Using the chgnet package and CHGNet 0.3.0, we sought the biaxial strain in the (0001) plane at which the density of Co3NiSi4 (R3) comes to 6.469 g/cm³, with a tolerance of 0.006 g/cm³. We can run at -0.75, 0, +0.75 and +1.5 % and at no other setting.

First result: 6.561 g/cm³, at 0 %. The current value is too high. Stretching a crystal usually lowers its density, so +1.5 % is the next choice, and it gives 6.473 g/cm³. This lies close enough to the target of 6.469 g/cm³, and the search is complete after two runs.